### Selection of a crystal from sheets that contain tellurium by its work function

For 11 sheets that contain tellurium, the aim is to find one with a work function of 5.389 eV (tolerance 0.020 eV). The work function was obtained one candidate at a time, using LDA in the unnamed plane-wave code. From earlier calculations, mean nearest-neighbour distance is available for every candidate and is given in the table below.

```
candidate     mean nearest-neighbour distance (Å)
Ta3CrTe8                                   2.6689
ZrSnTe4                                    2.8698
HfSnTe4                                    2.8513
ZrTe2                                      2.8588
Au2Te2Se                                   2.6935
TiTe2                                      2.7202
Zr3HfSn4Te16                               2.8618
HfTe2                                      2.8373
Ta3CrTe3Se5                                2.5176
NbTe2                                      2.7659
Ta3CrTe4Se4                                2.5588
```

Among sheets that contain tellurium, mean nearest-neighbour distance and work function mostly rise together according to earlier results. This trend was used to pick the next candidate. A first calculation for TiTe2 yields 5.022 eV. The value is too low. A candidate with a larger mean nearest-neighbour distance, ZrSnTe4 at 2.8698 Å, was calculated next and yields 5.400 eV. With the target of 5.389 eV matched within tolerance, the search ends at this crystal after two runs.